**Tuning the volume per atom of NiMoP2 (P-3m1) by biaxial strain in the (0001) plane**

At which biaxial strain in the (0001) plane does the volume per atom of NiMoP2 (P-3m1) come to 13.248 Å³, within 0.020 Å³? I settle this with PBEsol calculations in VASP. My calculations are restricted to the settings -1.6, -0.8, 0, +0.8 and +1.6 %, so I cannot evaluate any value in between.

My first calculation is at 0 %, with a result of 13.121 Å³.

The last run left the value too low. Given that stretching a crystal usually gives it more volume, the next setting should be +1.6 %. With it I get 13.375 Å³.

The linear estimate from the last two runs is about +0.80 %. The closest setting is +0.8 %. It gives 13.245 Å³.

The result lies within the tolerance. I end the search after three runs.

I list the complete sequence of runs below, in the order in which I performed them.

```
strain (%)  volume per atom (Å³)
0                         13.121
1.6                       13.375
0.8                       13.245
```